Target for this search: an elastic constant C11 of 143 GPa, within 5 GPa, among 10 crystals of space group R3 that contain germanium. The candidates are calculated one by one with PET-OMat-S in UPET.

The volume per atom of each candidate is known from earlier calculations and is listed below.

| candidate | volume per atom (Å³) |
|---|---|
| IrRu3Ge4 | 14.809 |
| Co3NiSi3Ge | 11.367 |
| SiGe | 21.944 |
| Co3PtSi3Ge | 12.200 |
| Fe4Si3Ge | 11.372 |
| Ge3Sn3N8 | 13.576 |
| Mg2TiGeO6 | 10.333 |
| Ru3WGe4 | 15.013 |
| Ir4Si3Ge | 13.967 |
| Co3PdSi3Ge | 12.113 |

Earlier results for crystals of space group R3 that contain germanium show that those with a larger volume per atom mostly have a lower elastic constant C11. This trend guides the choice of candidates here.

The search began with Ru3WGe4. Its elastic constant C11 came out as 284 GPa. The value lies above the target. The next calculation was for SiGe, which has a larger volume per atom (21.944 Å³), and the result was 146 GPa. This identifies the crystal in question, and no further candidates were examined.